I wanted to know at which pressure the band gap of K2BaGeO4 (I-4) would come to 6.747 eV, within 0.010 eV. This was worked out with GLLB-SC calculations in GPAW. The crystal structures used here had been relaxed beforehand with PBEsol. The only settings at which runs could be carried out were 0, 3, 6 and 12 GPa.

The search began at 0 GPa, with a result of 6.635 eV.
The value from the first run was too low, and that run had been made at one end of the range of settings. This left only settings on one side, and of these 3 GPa was run next, giving 6.740 eV.
This met the target of 6.747 eV within the tolerance, so the search was complete.